The question is simple to state: what biaxial strain in its plane gives SnSb2Te4 (single layer) a band gap of 0.800 eV, to within 0.004 eV? Calculations with HSE06 in VASP provide the answer. For the structures themselves I relied on a prior relaxation with PBE. The settings at which I am able to carry out runs are -1.2, 0, +1.2 and +2.4 %.

I start with a run at 0 % and obtain 0.815 eV.

The value is too high. With only one run I cannot tell in which direction to move, so I try +1.2 % next and obtain 0.797 eV.

This is within the tolerance, so the search ends here.

If I interpolate between the runs, the value of exactly 0.800 eV lies at about +1.00 %.